## Finding the biaxial strain in the (010) plane that gives Nb2O5 (Pmmn) its wanted effective electron mass

Calculations with LDA in VASP tell us at which biaxial strain in the (010) plane the effective electron mass of Nb2O5 (Pmmn) equals 0.56 mₑ within 0.01 mₑ. The available runs use 0, +0.75, +1.5 and +2.25 %, and nothing lies in between.

Starting at 0 %, we find 0.52 mₑ. The search starts at the end of the available range, but the value there is too low. As a result, every remaining candidate lies on one side, and +1.5 % comes next. It yields 0.61 mₑ. A linear estimate from the last two runs puts the target near +0.67 %. We run the nearest available setting, +0.75 %, and obtain 0.56 mₑ. With this value inside the tolerance, no further run is needed.

The table lists each of these runs in turn, from first to last.

| strain (%) | electron mass (mₑ) |
|---|---|
| 0 | 0.52 |
| 1.5 | 0.61 |
| 0.75 | 0.56 |